Which strain along [100] under uniaxial stress yields a mean nearest-neighbour distance of 2.6513 Å (within 0.0005 Å) for Mg3Te2Se (Imm2)? We answer with PBEsol calculations in Quantum ESPRESSO 7.5. Runs are possible at -1.5, 0, +1.5 and +3 %, and at no other setting.

The search begins at +3 %, which gives 2.6547 Å. The current result is too high. We use the fact that stretching a crystal usually moves its atoms apart and choose +1.5 % as the next setting. This run gives 2.6516 Å. We accept this result, since it falls within the tolerance around the target 2.6513 Å. The search ends after two runs.